At which biaxial strain in the (0001) plane does LaGaO3 (R-3c) attain a band gap of 2.81 eV (tolerance 0.03 eV)? This is addressed with WC calculations performed in FLEUR MaX-R8.1. Input structures were relaxed with PBE in a separate step. Calculations are available only at the following settings: -1.2, 0, +1.2 and +2.4 %.

Starting at 0 %, the calculation returns 3.25 eV.

The result is above the target. A single run does not indicate the direction, so +2.4 % is tested next, giving 2.83 eV.

This agrees with the target within the tolerance. The search ends after two runs.